The question here is at which biaxial strain in the (0001) plane the strain normal to the plane of Nb2W3C2N3 (P-6m2) reaches 0.5 %, within 0.1 %. We'll answer it with PBE calculations in Quantum ESPRESSO 7.5. We can only run it at -2, -1, +1 and +2 %, so those are the settings to pick from.

First try: +2 %, which gives -0.8 %.

We know that a crystal that is stretched in a plane usually gets thinner across it. With the current value too low, the sensible next step is -1 %, and that gives 0.5 %. So we're within the tolerance, and that ends the search.